We calculate the formation energy of 10 crystals that contain gallium one by one with PBEsol in the unnamed plane-wave code until one lands within 0.0900 eV/atom of −0.4456 eV/atom.

The following table gives the mean atomic mass of every candidate.

```
candidate           mean atomic mass (u)
AlGa4SbP4 (Cm)                     55.15
Ba2GaIn3O8 (P3)                    58.35
ScGaO3 (R-3)                       32.54
TaNbGa2O8 (P2)                     45.11
GaAgSe2 (I-42d)                    83.88
AlGa2Cu3S6 (C2/m)                  45.79
LiGaO2 (P4_12_12)                  27.17
GaAg2BSe3S (P1)                    70.66
Al2GaIn3As3P3 (Cm)                 65.49
GaInSb2 (P-4m2)                   107.02
```

Within crystals that contain gallium, a higher mean atomic mass mostly means a higher formation energy, as earlier results show. This trend steers the selection.

The first candidate is AlGa4SbP4, with a formation energy of −0.3419 eV/atom.

That is too high, so the next candidate has a lower mean atomic mass: AlGa2Cu3S6, at 45.79 u. It gives −0.5075 eV/atom.

This crystal satisfies the target of −0.4456 eV/atom within the tolerance, and the search closes after two runs.